Question: which of 14 crystals that contain hafnium has a maximum zone-centre phonon frequency without LO shift of 202 cm⁻¹, within 20 cm⁻¹? The maximum zone-centre phonon frequency without LO shift is calculated for one candidate at a time with r2SCAN in GPAW. Earlier calculations give the following volume per atom for the candidates.

| candidate | volume per atom (Å³) |
|---|---|
| HfZn (CsCl type) | 17.69 |
| HfTaGe2 (P4/mmm) | 18.81 |
| HfN (rock salt) | 11.62 |
| HfNiGe (half-Heusler) | 16.43 |
| HfPtSi (half-Heusler) | 18.69 |
| HfNiSi (half-Heusler) | 15.91 |
| HfRu (CsCl type) | 16.93 |
| HfCoBi (half-Heusler) | 19.41 |
| HfCrFe2 (P4/mmm) | 13.04 |
| HfGe (zinc blende) | 28.03 |
| HfTiB4 (P6/mmm) | 9.23 |
| ZrHfC2 (P4/mmm) | 12.79 |
| HfCu2P2 (P-3m1) | 15.31 |
| HfC (rock salt) | 12.55 |

Earlier results for crystals that contain hafnium show that a larger volume per atom mostly goes with a lower maximum zone-centre phonon frequency without LO shift. This guides the choice of the next candidate.

First run on HfTaGe2: 257 cm⁻¹.

Since the value is above the target, HfCoBi follows, with its larger volume per atom of 19.41 Å³. It gives 220 cm⁻¹.

With 220 cm⁻¹, HfCoBi meets the target. Runs made: two runs.